Question: at which biaxial strain in the (001) plane does the density of Ni3PtSi4 (Pm) reach 7.691 g/cm³, within 0.005 g/cm³? Calculations with SevenNet-l3i5 in SevenNet answer it. Runs are available only at -0.75, 0, +0.75 and +1.5 %.

First run: 0 %, giving 7.759 g/cm³. So far the value is too high. The search moves to +1.5 % because stretching a crystal usually lowers its density. Result: 7.690 g/cm³.

This is within the tolerance. The search ends. Interpolating between the runs gives about +1.478 % for exactly 7.691 g/cm³.